At which share of Se replaced by S does the volume per atom of TlSe (I4/mcm) reach 26.7 Å³, to within 0.1 Å³? Calculations with r2SCAN in VASP 6.6.1 answer the question. The available runs cover 0, 25, 50, 75 and 100 % and nothing in between.

Starting from 25 %, the calculation gives 28.8 Å³. The result lies above the target, and one run cannot tell whether to raise or lower the setting. A second run at 50 % probes this and gives 28.1 Å³. The value moved toward the target without reaching it. Going further on, to 75 %, gives 27.4 Å³. The last two results, joined by a straight line, suggest about 100 %. At 100 %, the nearest setting on offer, the value is 26.7 Å³. This result falls inside the tolerance, and the search stops here.